**AlBAsN (R3m): biaxial strain in the (0001) plane required for a target mean nearest-neighbour distance**

The task is to find the biaxial strain in the (0001) plane that brings the mean nearest-neighbour distance of AlBAsN (R3m) to 1.786 Å, within 0.001 Å, with r2SCAN calculations in VASP. Runs could be performed at -2.25, -1.5, -0.75 and 0 % and at no other settings.

At 0 %, the first run yields 1.796 Å. Since stretching a crystal usually moves its atoms apart and the present value is too high, −0.75 % is the natural next setting. It yields 1.791 Å. A linear estimate from the last two runs puts the target near −1.50 %. The closest setting available is −1.5 %, which gives 1.785 Å. The search thus ends after three runs, the target of 1.786 Å being met within the tolerance.